Selecting one of the crystals that contain tin by its minimum direct gap

The search covered 12 crystals that contain tin, and the aim was a minimum direct gap of 1.532 eV, within 0.100 eV. The minimum direct gap was obtained for each candidate in turn with rev-vdW-DF2 in Quantum ESPRESSO. The table below lists the mean atomic mass of the candidates, which was known before the search began.

```
candidate	mean atomic mass (u)
SnF2 (P2_12_12_1)	52.24
CdSnF4 (R-3m)	51.19
GeSnSb4Te8 (R-3m)	121.37
ZrSn3Se4S4 (P3m1)	74.29
PtSnS4 (P2/m)	73.67
AlSnPS (P3m1)	52.18
GeSnI2Br2 (R3m)	100.82
SnBiSbTe4 (P2_1/m)	137.12
GeSnTe2 (P2_1/m)	111.63
SnPS3 (C2/m)	49.17
SnPb3S4 (P4mm)	108.57
Pt2SnSe3S3 (P3m1)	93.55
```

Earlier results for crystals that contain tin had shown that those with a higher mean atomic mass mostly had a smaller minimum direct gap, and this guided the choice.

The first crystal calculated was SnF2. Its minimum direct gap came out at 3.853 eV. As the value was above the target, GeSnTe2 was calculated next, having a higher mean atomic mass, 111.63 u. It gave 0.346 eV. A linear estimate from the last two results placed the target near a mean atomic mass of 91.55 u. The closest remaining candidate was Pt2SnSe3S3, with 93.55 u, which gave 0.776 eV. The value lay below the target. The next candidate therefore had a lower mean atomic mass: PtSnS4, with 73.67 u, which gave 1.176 eV. The search ended without a match. Taken together with the rule that had guided it, the results indicated that the desired crystal would have its mean atomic mass between 52.24 u and 73.67 u, yet none of the candidates still untried fell within that range. The nearest value obtained was that of PtSnS4, at 1.176 eV.